The question here is at which biaxial strain in the (001) plane the density of TaNbV2O8 (C222) reaches 5.578 g/cm³, within 0.020 g/cm³. We answer it with SevenNet-0 calculations in SevenNet. The set of settings that can be run is fixed to -4.5, -3, -1.5 and 0 %.

At 0 %, the first calculation comes out at 5.404 g/cm³. So far the value is too low, and stretching a crystal usually lowers its density. That points to -1.5 % as the next setting, and it gives 5.474 g/cm³. We are getting closer but are not there yet, so we continue to -3 % and obtain 5.548 g/cm³. Still short of the target after a step in the right direction. At -4.5 %, further along, the value is 5.628 g/cm³. The closest result is 5.548 g/cm³, from -3 %, but it is still outside the tolerance. The target 5.578 g/cm³ lies between the results for the neighbouring settings -4.5 % and -3 %, and a linear estimate places it at about -3.6 %.